We search 9 crystals that contain germanium for one with a longitudinal speed of sound of 5.5 km/s, within 0.1 km/s, and calculate each candidate in turn with MACE-MPA-0 in MACE 0.3.16.

The known mean atomic mass of every candidate appears in the following table.

| candidate | structure | mean atomic mass (u) |
|---|---|---|
| NiPt2Ge2 | Amm2 | 118.8 |
| NiPt3Si2Ge2 | Pm | 105.7 |
| VMoGe3As | Cm | 73.3 |
| WGeO5 | Pm | 48.1 |
| HfMoGe | I4mm | 115.7 |
| Si11Ge | P3m1 | 31.8 |
| Si3Ge3N8 | R3 | 29.6 |
| HfTiSi2Ge2 | C2 | 71.3 |
| GeSb7 | R3m | 115.6 |

Among crystals that contain germanium, a higher mean atomic mass mostly goes with a lower longitudinal speed of sound, according to earlier results. This guides which candidate we try.

We begin with Si11Ge and obtain a longitudinal speed of sound of 7.8 km/s. Too high, so we pick VMoGe3As, with a higher mean atomic mass of 73.3 u, and get 5.5 km/s. The search therefore ends with this crystal as the one we are looking for.